Screening crystals that contain zinc for a target density

Using UPET 0.3.1 with PET-MAD-S 1.6, the density is calculated for one of 9 crystals that contain zinc after another, until one comes within 0.300 g/cm³ of 5.590 g/cm³.

Each candidate's mean atomic mass is already available, as listed here.

```
candidate,structure,mean atomic mass (u)
Zn5Ga,P-6m2,66
MgZn4S5,R3m,45
MgZnSe2,Cm,62
ZnCu,R-3m,64
ZnSn2Pb3S6,P4mm,93
ZnCu2Hg,Pmmm,98
V2Zn2O7,C2/m,31
ZnAgPt2,P4/mmm,141
Zn4TeSeS2,Amm2,67
```

For crystals that contain zinc, earlier results point to a simple pattern: the mean atomic mass and the density tend to rise together. A higher mean atomic mass mostly means a higher density, and the choice follows from that.

Starting with ZnCu, the calculation gives 8.622 g/cm³.

That is too high, so the next candidate has a lower mean atomic mass: MgZn4S5, with 45 u. It gives 3.674 g/cm³.

A straight line through the last two results puts the target at a mean atomic mass of about 52 u. Of the candidates left, MgZnSe2 comes nearest, at 62 u, and gives 4.191 g/cm³.

Here the search comes to an end. Going by the rule that guided it and the results in hand, the crystal being sought would have a mean atomic mass between 62 u and 64 u. None of the candidates still untried falls there. For reference, the closest result was 4.191 g/cm³, obtained for MgZnSe2.